### Finding the strain along [0001] under uniaxial stress that gives ScInN2 (P-3m1) a chosen minimum direct gap

This section looks for the strain along [0001] under uniaxial stress at which ScInN2 (P-3m1) has a minimum direct gap of 1.11 eV. A deviation of 0.01 eV is allowed. The calculations use PBE in Quantum ESPRESSO. Results can be computed for -2.4, -1.2, 0, +1.2 and +2.4 %, but not for any other setting.

At 0 %, the first run gives 1.16 eV.

So far the value is too high. A single run cannot show the direction. The next run is at +1.2 %. It gives 1.10 eV. The target of 1.11 eV is met within the tolerance. The search took two runs.